# The density of crystals that contain oxygen: a search for a set value

Which of 8 crystals that contain oxygen has a density of 8.1 g/cm³, within 0.1 g/cm³? We calculate the density for one candidate at a time, with AM05 in VASP. The mean atomic mass is already known for every candidate. The table lists it.

| candidate | structure | mean atomic mass (u) |
|---|---|---|
| Zn2SO | P-4m2 | 44.70 |
| SiO2 | P4_12_12 | 20.03 |
| Mg2TiO4 | P4_122 | 22.92 |
| SnTe2O6 | Pa-3 | 52.21 |
| LuYAl2O6 | P4/mmm | 41.38 |
| SnO2 | P6_222 | 50.24 |
| CoNiO2 | R-3m | 37.41 |
| BaSn2PbO6 | Amm2 | 67.79 |

The mean atomic mass helps us here. In earlier results for crystals that contain oxygen, crystals with a higher mean atomic mass mostly also had a higher density.

First we calculate SiO2. Its density is 2.2 g/cm³. This lies below the target. So we move to a higher mean atomic mass. BaSn2PbO6 has 67.79 u and gives 8.1 g/cm³. This is the crystal we want. It took two runs to find it.